### Exercise: tuning the volume per atom of Sc2TiGeO6 (R3) through the biaxial strain in the (0001) plane

Our target is a volume per atom of 11.504 Å³ for Sc2TiGeO6 (R3), with a tolerance of 0.010 Å³. The quantity to vary is the biaxial strain in the (0001) plane. Calculations are done with LDA in Quantum ESPRESSO. Runs are possible only at the settings -1, 0, +1 and +2 %.

Step 1: run at 0 %. The value is 11.347 Å³. Physics helps here: stretching a crystal usually gives it more volume. The current value is too low. So we move to +1 %. Its result is 11.423 Å³.

A straight line through the last two runs reaches the target at about +2.1 %. The nearest available setting is +2 %. It gives 11.504 Å³. The value matches the target within the tolerance. The search is complete after three runs.